We want to find the biaxial strain in the (001) plane at which HfTi5N6 (P2/m) has a volume per atom of 9.71 Å³, allowing 0.02 Å³ either way. Each run is a calculation with PET-OMat-S in UPET. Runs are available at -3.6, -2.4, -1.2 and 0 % and at no other settings.

Our starting point is -3.6 %, which gives 9.57 Å³. The result is too low, and stretching a crystal usually gives it more volume. Following that, we choose -2.4 % for the next run and obtain 9.72 Å³.

This is close enough: -2.4 % gives 9.72 Å³, so the target of 9.71 Å³ is met after two runs. Interpolated between the runs, the setting for exactly 9.71 Å³ is about -2.48 %.